For LuYO3 (P3m1), we seek the biaxial strain in the (0001) plane giving a volume per atom of 13.085 Å³, with a tolerance of 0.020 Å³, from PET-OMat-S calculations carried out in UPET. Calculations are available only at -1, 0, +1 and +2 %.

A first run at 0 % returns 13.212 Å³.

The value so far is too high. Since stretching a crystal usually gives it more volume, the next run used -1 %, which gave 13.090 Å³. This value falls within the tolerance, and no further runs are needed.